For MnTe (NiAs type) we seek the biaxial strain in the (11-20) plane that brings its maximum atomic spin moment to 3.854 μB, allowing a tolerance of 0.007 μB. The calculations are run with PBE in Quantum ESPRESSO 7.5. It should be borne in mind that the atomic positions and cell shapes come from a prior relaxation with PBEsol. We are restricted to the settings 0, +1, +2 and +3 %, since runs are possible at these and at no others.

At 0 % the calculation gives 3.764 μB. With the first run made at a limit of the range and its value too low, settings on only one side are left for consideration. +1 % is selected next. The result is 3.812 μB.

A linear estimate from the last two runs puts the target at roughly +1.9 %. The nearest setting we can use is +2 %, and there the result is 3.856 μB. This meets the target of 3.854 μB within the tolerance, and the search ends after three runs.